Choice of biaxial strain in the (001) plane for a required volume per atom in TiTa2Nb2N5 (C2/m)

We need the biaxial strain in the (001) plane that brings the volume per atom of TiTa2Nb2N5 (C2/m) to 10.683 Å³, within 0.010 Å³. Runs are made with SevenNet-l3i5 in SevenNet. Results can be obtained only for -1, -0.5, 0, +0.5 and +1 %.

First run, at +0.5 %: 10.741 Å³.

It is known that stretching a crystal usually gives it more volume. The value is too high, so 0 % is the next setting. It gives 10.690 Å³.

This falls within the tolerance, and the search is done.